# Search for a given density among crystals of space group I4/mmm

Among 15 crystals of space group I4/mmm, the one sought has a density of 4.868 g/cm³, allowing 0.200 g/cm³. Its density is obtained candidate by candidate with PBE in the unnamed code. Below, the candidates appear with their mean atomic mass, which is known in advance.

| candidate | mean atomic mass (u) |
|---|---|
| Ba4Zr2SnPbO12 | 62 |
| Sc3Al2N5 | 26 |
| LiAuO | 73 |
| ZnPb2Cl6 | 77 |
| KMn2As2 | 60 |
| ZrAg2 | 102 |
| K2LaScNb4O12 | 41 |
| Cs5Ca2As3 | 97 |
| CaO2 | 24 |
| MnSi2 | 37 |
| NbSi2 | 50 |
| Ba4ZrTiSn2O12 | 56 |
| Zn6SnSe7 | 76 |
| Mn2Bi2Se2O3 | 82 |
| Ge2BC2 | 36 |

Within crystals of space group I4/mmm, earlier results link a higher mean atomic mass to a higher density in most cases, which guides the choice of candidates. CaO2 comes first. Its density is 3.118 g/cm³. With the result too low, NbSi2 is chosen for its higher mean atomic mass of 50 u. It returns 5.561 g/cm³. The last two points, taken on a straight line, suggest a mean atomic mass of about 43 u. The best remaining match is K2LaScNb4O12, with 41 u, and its result is 5.237 g/cm³. Since the result exceeds the target, MnSi2 follows, its mean atomic mass being lower at 37 u. The result is 5.202 g/cm³. Too high a value calls for a lower mean atomic mass. The candidate Ge2BC2, with 36 u, is calculated next and gives 4.782 g/cm³. With this result, the crystal sought has been found, and the search stops after five runs.